For TiSiC2 (P-4m2), we want the biaxial strain in the (110) plane at which its band gap equals 0.73 eV within 0.01 eV. Runs with rSCAN in VASP 6.6.1 settle this. The settings available for the runs were -2, -1, 0, +1 and +2 %, and no others.

The search begins at +2 %, with a result of 0.65 eV. Our first run used the outermost setting there is, and the value it gave is too low. That leaves just one side to explore, so we move on to 0 %, which yields 0.79 eV. A straight line through the last two runs reaches the target at about +0.9 %. The nearest available setting is +1 %, which gives 0.73 eV. That is close enough to the target of 0.73 eV, and the search stops after three runs.